One candidate at a time, PET-OMat-S calculations in UPET are used to find which of 10 crystals of three elements reaches a Young's modulus of 46 GPa, to within 10 GPa.

The table below lists the volume per atom for each candidate, as obtained in earlier calculations.

\begin{tabular}{lrr}
\hline
candidate & structure & volume per atom (Å³) \\
\hline
Mg4SiGe3 & Amm2 & 19.50 \\
Ru2SiGe & P2\_1 & 13.95 \\
Mn2FeCo5 & C2/m & 11.48 \\
CrRh10W & Cm & 14.02 \\
MgCdS2 & P-4m2 & 24.58 \\
Ta3AlRu2 & P4/mmm & 16.44 \\
NbMnGa2 & Pmn2\_1 & 15.28 \\
ZrSi7C8 & P3m1 & 11.20 \\
HfTiFe4 & F-43m & 13.45 \\
NiPtSi & I-4m2 & 14.14 \\
\hline
\end{tabular}

Previous results show that, for crystals of three elements, the volumes per atom and Young's moduli mostly move in opposite directions: a larger volume per atom goes with a lower Young's modulus. The choice was made accordingly.

NbMnGa2 is calculated first: 117 GPa.

Since the result is too high, Ta3AlRu2 follows, its volume per atom being larger at 16.44 Å³. It gives 211 GPa.

Departure from the rule of thumb at Ta3AlRu2: the result moved away from the target. More than the volume per atom is involved. The search is continued. To bring the value down, MgCdS2 is calculated (volume per atom 24.58 Å³, larger): 50 GPa.

With this result the search ends, since this crystal is the one being looked for.